### Adjusting the pressure to give Pt2Si (P6_3/mmc) a chosen lattice parameter a

The aim is a lattice parameter a of 4.0596 Å for Pt2Si (P6_3/mmc), within 0.0003 Å, by changing the pressure. Each setting was calculated with PET-OMat-S, using UPET. One thing to be aware of is that the setting cannot be varied freely. Runs are possible at 0, 4, 8, 12 and 16 GPa and at no other values.

At 0 GPa, the starting point, the result is 4.0774 Å. The current result is too high, and pressure usually shortens the lattice parameters. Putting those two together, the next setting to try was 4 GPa. It gave 4.0690 Å. Drawing a straight line through the last two results puts the target at roughly 8.5 GPa. The closest setting I could use is 8 GPa, and it gives 4.0656 Å.

A linear estimate from the last two runs suggests 15.1 GPa. I ran the nearest available setting, 16 GPa, and got 4.0587 Å. Between 8 GPa and 16 GPa lies the target, and 12 GPa lies between them as well. At 12 GPa the value is 4.0595 Å. Since this is within the tolerance, the search is finished, with five runs in total.